The aim was to find the biaxial strain in the (010) plane at which the mean nearest-neighbour distance of Al5In3Sb4As2P2 (Cm) reached 2.5342 Å, within 0.0010 Å. Each run was a PBEsol calculation in VASP. Runs were possible only at -0.8, 0, +0.8 and +1.6 %.

The starting point was 0 %, where the value came out as 2.5178 Å. The value so far was too low. Since stretching a crystal usually moves its atoms apart, the next run used +0.8 %, which gave 2.5258 Å. The straight line through the two latest points met the target at about +1.64 %. At +1.6 %, the nearest available setting, the result was 2.5343 Å. The result matched the target of 2.5342 Å within the tolerance, and no further runs were made.